Among 11 crystals that contain nitrogen, we look for a band gap of 0.423 eV, within 0.100 eV. The band gap of each candidate is calculated in turn, with PBEsol in the unnamed plane-wave code. The following table gives the mean nearest-neighbour distance for each candidate, as obtained in earlier calculations.

```
candidate          mean nearest-neighbour distance (Å)
Si2N2O (Cmc2_1)                                  1.669
CuBC4N4 (P-43m)                                  1.277
AlIn3P3N (P3m1)                                  2.341
HfN (rock salt)                                  2.251
Ga3As2N (Imm2)                                   2.130
Al2GaIn3N6 (Cm)                                  1.958
AlGa4N5 (R3m)                                    1.929
YSc7In4N12 (I4mm)                                2.237
Hf4CN3 (Cmmm)                                    2.256
Zr3AlN (Cmcm)                                    2.376
NbVCN (Pmm2)                                     2.135
```

The search is guided by a trend seen in earlier results for crystals that contain nitrogen, where a larger mean nearest-neighbour distance mostly goes with a smaller band gap.

We begin with HfN, which gives 0.000 eV. Since we are below the target, we move to a smaller mean nearest-neighbour distance. The candidate is NbVCN (2.135 Å), and it gives 0.000 eV. That is too low, so we turn to a crystal with a smaller mean nearest-neighbour distance: Ga3As2N, with 2.130 Å. It gives 0.000 eV. To bring the result up, we pick a crystal with a smaller mean nearest-neighbour distance, namely Al2GaIn3N6 at 1.958 Å. The calculation gives 0.645 eV. After four runs, the search ends without a match. The results so far, together with the rule that guided the search, place the wanted crystal at a mean nearest-neighbour distance between 1.958 Å and 2.130 Å, but none of the untried candidates falls in that range. The closest result was that of Al2GaIn3N6, at 0.645 eV.